Tuning the volume per atom of Cd2SeS (R3m) by biaxial strain in the (0001) plane

The question addressed is which biaxial strain in the (0001) plane brings the volume per atom of Cd2SeS (R3m) to 25.5 Å³, within 0.1 Å³. Answers are obtained from Stillinger-Weber calculations carried out in LAMMPS. Within this study, a crystal can be evaluated at -3, -2, -1 and 0 % only.

At 0 %, the initial calculation yields 26.2 Å³.
The result up to this point is too high. Given that stretching a crystal usually gives it more volume, the setting -2 % is examined next. It gives 25.5 Å³.
With this result inside the tolerance, the search is complete after two runs.